# A target longitudinal speed of sound among crystals of space group Pmmm that contain oxygen

The aim is a crystal with a longitudinal speed of sound of 7.29 km/s, within 0.04 km/s, chosen from 12 crystals of space group Pmmm that contain oxygen. Candidates are calculated one by one with MACE-MPA-0 in MACE.

What I have to start with is the mean atomic mass of each candidate, listed below.

| candidate | mean atomic mass (u) |
|---|---|
| TiNb3O8 | 37.9 |
| HfSi2GeO8 | 36.3 |
| ZrNb3O8 | 41.5 |
| HfNb3O8 | 48.8 |
| KNaTaNbO6 | 43.2 |
| HfTi2NbO8 | 41.3 |
| TiTaNb2O8 | 45.2 |
| BaSrTiNbO6 | 46.2 |
| Zr2TiNbO8 | 37.6 |
| Zr3NbO8 | 41.2 |
| Ti3TaO8 | 37.7 |
| ZrHfGeSnO8 | 49.1 |

Earlier results for crystals of space group Pmmm that contain oxygen show that those with a higher mean atomic mass mostly have a lower longitudinal speed of sound. I use this to guide my choice.

I start with HfNb3O8, whose longitudinal speed of sound comes out at 6.93 km/s. Too low, then. I move to TiTaNb2O8, whose mean atomic mass is lower at 45.2 u, and get 6.99 km/s. Since the value lies below the target, I choose a crystal with a lower mean atomic mass. This is HfTi2NbO8 (41.3 u), which gives 7.31 km/s. That is within the tolerance, so this is the crystal I was looking for.